Matching a target density within a set of crystals that contain lithium

Among 13 crystals that contain lithium, one with a density within 0.2 g/cm³ of 4.4 g/cm³ is sought. Calculations are performed with PBE in the unnamed code for a single candidate at a time. The candidates are listed below together with their mean atomic mass, which is known beforehand.

\begin{tabular}{lrr}
\hline
candidate & structure & mean atomic mass (u) \\
\hline
Li2TiAl & Heusler & 22.2 \\
SrLiSbS3 & P2\_1/c & 52.1 \\
Li2MoF6 & P4\_2/mnm & 24.9 \\
Li2PbSb2O7 & I4/mmm & 48.0 \\
K2NaLiAu4S4 & Imm2 & 85.4 \\
LiAg & P3m1 & 57.4 \\
Li2Ga4PtRh & R-3m & 73.8 \\
LiSbSe2 & Cmme & 71.7 \\
Cs2LiPb3I9 & P-3m1 & 135.8 \\
Li3AlGa2O6 & C2/m & 23.6 \\
Li8SO3 & Pm-3m & 11.3 \\
Li2ZrF6 & P-31m & 24.3 \\
Li2AuF5 & Cmcm & 38.2 \\
\hline
\end{tabular}

Earlier results for crystals that contain lithium show that those with a higher mean atomic mass mostly have a higher density. This guides the choice of candidates.

The first calculation, for Li2TiAl, gives 2.5 g/cm³.

Since the result is too low, the search moves to a higher mean atomic mass. The candidate LiAg, whose mean atomic mass is 57.4 u, gives 5.4 g/cm³.

A linear estimate from the two latest results gives a mean atomic mass of approximately 45.3 u. Of the candidates not yet calculated, Li2PbSb2O7 lies nearest at 48.0 u, and it yields 6.4 g/cm³.

For Li2PbSb2O7 the result departs from the target rather than approaching it. The mean atomic mass therefore cannot be the sole guide, and further candidates are examined. Since the result is too high, the search moves to a lower mean atomic mass. The candidate Li3AlGa2O6, whose mean atomic mass is 23.6 u, gives 4.4 g/cm³.

The search among the crystals is therefore complete, with this crystal meeting the target of 4.4 g/cm³.